### Setting share of S replaced by Se to obtain a target mean nearest-neighbour distance for NbWTe2S2 (P3m1)

The question was which share of S replaced by Se gave NbWTe2S2 (P3m1) a mean nearest-neighbour distance of 2.68 Å, within 0.01 Å. It was answered with calculations using rVV10 in the unnamed code. The workflow allowed runs at 0, 25, 50, 75 and 100 % and at no other settings.

The search began at 75 %, which gave 2.65 Å. Being too low, the first result alone did not indicate which way to move. A second run at 50 % gave 2.63 Å. The step had moved the value the wrong way. A run on the other side, at 100 %, gave 2.68 Å. This met the tolerance, and no further runs were needed. In total, three runs were made.